# Which biaxial strain in the (0001) plane gives Al3Ga3SbAs5 (P3m1) the wanted minimum direct gap

Which biaxial strain in the (0001) plane puts the minimum direct gap of Al3Ga3SbAs5 (P3m1) at 0.628 eV, allowing 0.010 eV either way? Runs with HSE06 in VASP provide the answer. The crystal structures were relaxed beforehand with PBEsol. The calculations could be run only at -2, -1, 0, +1 and +2 %.

The first run, at 0 %, gives 0.683 eV. That is too high. A single run does not show which way to go, so a second run follows at -1 %. It gives 0.728 eV.

Drawing a straight line through the last two results points to about +1.2 %. The closest setting we can use is +1 %. It gives 0.625 eV. The value falls within the tolerance. With three runs, the search is complete.